The question addressed here is at which strain along [0001] under uniaxial stress the band gap of AlSb (wurtzite) comes to 1.32 eV within 0.01 eV. Calculations with r2SCAN in VASP provide the answer. Runs can be carried out at -2.25, -1.5, -0.75 and 0 %, and at no other setting.

The opening run is made at 0 % and gives 1.38 eV.

The value from the first run, made at the end of the available range, is too high. The search accordingly moves to the settings that remain on one side, beginning with −1.5 %, which gives 1.26 eV.

Following a straight line through the two latest results leads to about −0.75 %. The nearest setting, −0.75 %, produces 1.32 eV.

This is within the tolerance, and the search ends after three runs.